We look for the pressure at which the lattice parameter b of ZnGeO2 (C2/m) reaches 4.2738 Å, within 0.0020 Å, and answer this with optB88-vdW calculations in CP2K. We restrict the search to 0, 1.5, 3, 4.5 and 6 GPa, since the setup allows runs at these settings only.

We start at 0 GPa and get 4.3032 Å.

The current value is too high, and pressure usually shortens the lattice parameters. The next run therefore uses 3 GPa and returns 4.2854 Å.

Drawing a straight line through the last two results, we expect the target at about 5.0 GPa. The closest setting we can use is 4.5 GPa, which gives 4.2751 Å.

This falls within the tolerance, which completes the search in three runs.